**Searching crystals that contain yttrium for a crystal with the wanted mean nearest-neighbour distance**

You want to know which of 13 crystals that contain yttrium comes to a mean nearest-neighbour distance of 1.9811 Å, give or take 0.0300 Å. I work through them one at a time with PBEsol in Quantum ESPRESSO 7.5. Each candidate's mean atomic mass, already known beforehand, is in the table below.

| candidate | structure | mean atomic mass (u) |
|---|---|---|
| YSc2InN4 | C2/m | 43.7 |
| La2Y2Si3 | P-6m2 | 77.1 |
| YRe2SiC | Cmcm | 100.3 |
| Y2PBr3 | P4/mmm | 74.7 |
| YScB4N6 | Cm | 21.8 |
| Y3GaN4 | P-4m2 | 49.1 |
| Y2Fe2S3O3 | P-4m2 | 43.4 |
| YAl2InN4 | Cm | 39.2 |
| Y2Sc5InN8 | C222 | 39.3 |
| CaYAsS | P4/mmm | 59.0 |
| YNbPb2O6 | P4/mmm | 69.2 |
| LaY3N4 | Cmmm | 57.7 |
| YScBN3 | Imm2 | 31.1 |

Earlier results for crystals that contain yttrium show that those with a higher mean atomic mass mostly have a larger mean nearest-neighbour distance, and I use that to guide the choice.

For LaY3N4, the first candidate, the mean nearest-neighbour distance comes out at 2.4546 Å.

Since the result lies above the target, I pick YScBN3, whose mean atomic mass is lower at 31.1 u. It gives 1.9183 Å.

Going by a straight line through the last two results, the target lies near a mean atomic mass of 34.2 u. The closest remaining candidate is YAl2InN4, at 39.2 u, which gives 1.9622 Å.

It falls within the tolerance, so this crystal is the one, found after three runs.